Target: transverse speed of sound of 4.39 km/s, tolerance 0.10 km/s, among 11 crystals of space group R-3m. Transverse speed of sound is computed per candidate, using LDA in CP2K.

The table lists the known mean atomic mass of each candidate.

```
candidate  mean atomic mass (u)
InAlN2                     42.5
Pb2TeS                    143.5
CdSnAs2                    95.2
Hg2SeS                    128.1
KScTe2                     84.8
CaGe2                      61.8
AlCd                       69.7
In2SbP                     95.6
CaHgO2                     68.2
ZnPbSe2                   107.6
ZnGeSe2                    74.0
```

Among crystals of space group R-3m, earlier results link a higher mean atomic mass to a lower transverse speed of sound in most cases. The search uses this to pick the next candidate. Starting point ZnGeSe2, result 2.37 km/s. Result too low. Next candidate InAlN2, mean atomic mass 42.5 u, lower than before. Result 4.50 km/s. This is too high, so a crystal with a higher mean atomic mass comes next: CaGe2, whose mean atomic mass is 61.8 u. It gives 2.86 km/s. Search closed without a match. From the results so far and the selection rule, the wanted crystal should have a mean atomic mass between 42.5 u and 61.8 u, but none of the untried candidates falls in that range. Closest result: 4.50 km/s for InAlN2.